The question is at which biaxial strain in the (0001) plane the volume per atom of Al6Sb3As2P (P3m1) reaches 27.170 Å³, within 0.040 Å³. I answered it with PET-OMat-S calculations in UPET. Settings other than 0, +0.75, +1.5 and +2.25 % cannot be run.

Starting at 0 % gives 26.290 Å³.
The value so far is too low. Since stretching a crystal usually gives it more volume, the next run was +0.75 %, which gave 26.584 Å³.
The last two runs give a linear estimate of about +2.24 %. The next run is at +2.25 %, the nearest setting, and gives 27.180 Å³.
That is close enough to 27.170 Å³, so no further runs are needed.